### Finding the pressure that gives WSiO5 (I4mm) a chosen lattice parameter c

We want to find the pressure at which WSiO5 (I4mm) has a lattice parameter c of 8.4728 Å, give or take 0.0100 Å. To get there we run PET-OMAD-S calculations in UPET. The list of possible settings is short: 0, 1.5, 3 and 6 GPa. Nothing outside that list can be run.

We begin at 0 GPa, which gives 8.5353 Å.

The result is too high. It helps to recall that pressure usually shortens the lattice parameters. Following that, we try 3 GPa, which gives 8.4179 Å.

A straight line through the two most recent points crosses the target at about 1.6 GPa. Running at the nearest setting, 1.5 GPa, gives 8.4765 Å.

Close enough, so no further runs are needed.